### Which biaxial strain in the (11-20) plane gives Al3Sb2As (P3m1) the volume per atom we want?

The task is to find the biaxial strain in the (11-20) plane at which Al3Sb2As (P3m1) has a volume per atom of 26.88 Å³, within 0.10 Å³. I use PBE in VASP for the calculations. You can choose among -3, -1.5, 0, +1.5 and +3 %, since these are the settings at which runs can be done.

Starting at 0 %, I obtain 27.96 Å³. With the value too high, I look at what we know: stretching a crystal usually gives it more volume. This points me to -1.5 %, and that run gives 27.39 Å³. I fit a straight line to the last two runs and read off about -2.8 %. The run at -3 %, the nearest available setting, gives 26.86 Å³. This is within the tolerance of the target, so I stop here after three runs.

For reference, I collect every run from the steps above in the following table, in the order in which they were made.

\begin{tabular}{lr}
\hline
strain (\%) & volume per atom (Å³) \\
\hline
0 & 27.96 \\
-1.5 & 27.39 \\
-3 & 26.86 \\
\hline
\end{tabular}